Calculations with r2SCAN in the unnamed plane-wave code were used to find, among 9 crystals that contain magnesium, one whose longitudinal speed of sound is 3.3 km/s, within 0.3 km/s. One candidate was calculated at a time.

For each candidate the volume per atom was known beforehand from earlier calculations, as shown in the following table.

```
candidate         volume per atom (Å³)
MgBe7C4 (P-43m)                   7.55
MgHgTe2 (R3m)                    34.62
MgZnCdTe3 (P3m1)                 32.49
Mg2SnO4 (Pbam)                   11.09
MgGeO3 (R-3)                      9.70
MgSc2HfO6 (R3)                   11.58
NaMgP (P4/nmm)                   21.27
Mg2SnO4 (Imma)                   11.54
MgSiN2 (I-42d)                   10.56
```

The candidates were chosen with the help of earlier results for crystals that contain magnesium, in which a larger volume per atom mostly goes together with a lower longitudinal speed of sound.

1. For MgGeO3, the first candidate, the longitudinal speed of sound came out as 8.2 km/s.
2. The result exceeded the target, and MgZnCdTe3, whose volume per atom was 32.49 Å³, was chosen for its larger volume per atom. It gave 3.6 km/s.

This lies within the tolerance, and the search was stopped after two runs, with this crystal as the result.